For TiCu (P4/nmm), we need the biaxial strain in the (001) plane at which its Drude plasma energy comes to 4.343 eV within 0.020 eV. We find it with PBEsol runs in the unnamed plane-wave code. Any run has to use one of 0, +1, +2 and +3 %.

We start at 0 % and obtain 4.432 eV.

Starting from an extreme setting left just one direction open once the first value proved too high. Next in line is +1 %, which yields 4.347 eV. That is close enough to the target of 4.343 eV, and the search stops here.